## Finding the biaxial strain in the (001) plane that gives HfN (rock salt) the wanted density

To find the biaxial strain in the (001) plane that brings the density of HfN (rock salt) to 13.975 g/cm³, within a tolerance of 0.030 g/cm³, a sequence of r2SCAN calculations was run with the unnamed code. Because runs can be performed only at -2.4, -1.6, -0.8 and 0 %, the discussion that follows is confined to these settings.

The search begins at 0 %, where the result is 13.796 g/cm³. The result so far was too low, and since stretching a crystal usually lowers its density, the next run used −0.8 %, which gave 13.975 g/cm³. As this result falls within the tolerance around the target of 13.975 g/cm³, the search stopped at this point.